The task is to pick from 13 films that contain yttrium the one whose density of states near the Fermi level comes within 0.07 states/eV per atom of 0.73 states/eV per atom. Calculations with PBEsol in GPAW are run for one candidate at a time.

For each candidate, the mean nearest-neighbour distance has been calculated before, and we gather these values in the table below.

| candidate | crystal structure | film | mean nearest-neighbour distance (Å) |
|---|---|---|---|
| LaY2(11-20) | P-6m2 | 5.4 Å | 3.41 |
| Y2CdAuPb2(110) | – | 10 Å, Cd at the surface | 2.91 |
| Cs5Rb2Y7(10-10) | – | 8 Å, Rb at the surface | 3.49 |
| YAlSi(100) | Cmcm | 8.0 Å | 2.69 |
| Y2Al3As2(001) | C2/m | 7.0 Å | 2.75 |
| YNi(010) | Pnma | 8.1 Å | 2.54 |
| YAl2Ge2(11-20) | P-3m1 | 4.2 Å | 2.60 |
| Li3Y2(11-20) | – | 8 Å, Y at the surface | 3.04 |
| NaYBi(001) | I4/mmm | 8.3 Å | 3.30 |
| YS(001) | rock salt | 5.5 Å | 2.73 |
| Ca2Y2As2C(11-20) | P-6m2 | 6.2 Å | 2.55 |
| Y5Hf2B14(11-20) | – | 12 Å, Hf at the surface | 2.06 |
| YSc(11-20) | WC type | 10.3 Å | 3.23 |

To guide the choice, we use what earlier results for films that contain yttrium show, namely that a larger mean nearest-neighbour distance usually comes with a higher density of states near the Fermi level.

Beginning with LaY2(11-20), we find 2.03 states/eV per atom. This is too high, so we turn to a crystal with a smaller mean nearest-neighbour distance: Ca2Y2As2C(11-20), whose mean nearest-neighbour distance is 2.55 Å. It gives 0.65 states/eV per atom. If the last two results are joined by a straight line, the target falls at a mean nearest-neighbour distance of about 2.60 Å. The remaining candidate closest to this is YAl2Ge2(11-20), with 2.60 Å, and we find 0.47 states/eV per atom. The step to YAl2Ge2(11-20) went against the rule of thumb and away from the target. The mean nearest-neighbour distance alone does not settle the matter, so we go on. Since the result is too low, we choose Y2Al3As2(001), whose mean nearest-neighbour distance of 2.75 Å is larger. The calculation gives 0.35 states/eV per atom. Contrary to our rule of thumb, Y2Al3As2(001) takes us further from the target. Clearly the mean nearest-neighbour distance does not decide everything, and the search goes on. We are below the target and therefore move to a larger mean nearest-neighbour distance. For Li3Y2(11-20), at 3.04 Å, we find 1.46 states/eV per atom. Joining the last two results by a straight line, we expect the target near a mean nearest-neighbour distance of 2.85 Å. The closest remaining candidate is Y2CdAuPb2(110), at 2.91 Å, which yields 0.67 states/eV per atom. With this result the search ends, since the crystal matches the target of 0.73 states/eV per atom.